## Tuning the mean nearest-neighbour distance of BaSn2PbO6 (P4/mmm) by strain along [110] under uniaxial stress

Goal: find the strain along [110] under uniaxial stress at which the mean nearest-neighbour distance of BaSn2PbO6 (P4/mmm) equals 2.239 Å to within 0.001 Å. Method: PBE calculations in SIESTA. The available settings are -3, -2, -1 and 0 %. Values between them cannot be run.

At −2 %, the first run gives 2.248 Å. At this point the result is too high. It is known that stretching a crystal usually moves its atoms apart. Applying this, the next setting is −3 %, and the run gives 2.239 Å. The value is close enough to the target of 2.239 Å, so no further run is needed.